This search addresses the biaxial strain in the (0001) plane at which BiSbTe2Se (R3m) attains a mean nearest-neighbour distance of 3.0273 Å (tolerance 0.0010 Å), using VASP 6.6.1 at the PBE+D3(BJ) level. Runs could be performed at -0.75, 0, +0.75 and +1.5 % only.

A value of 3.0177 Å results from the initial calculation at 0 %. The current value was too low. Given that stretching a crystal usually moves its atoms apart, a run at +0.75 % was carried out, and 3.0240 Å was found. Since the target has not yet been reached, the setting is moved further in the same direction to +1.5 %, where 3.0309 Å is obtained. No setting meets the tolerance. The neighbouring settings +0.75 % and +1.5 % give results either side of the target of 3.0273 Å, but neither lies close enough. The nearer is +0.75 %, with 3.0240 Å, and a straight line between the two results reaches 3.0273 Å at about +1.11 %.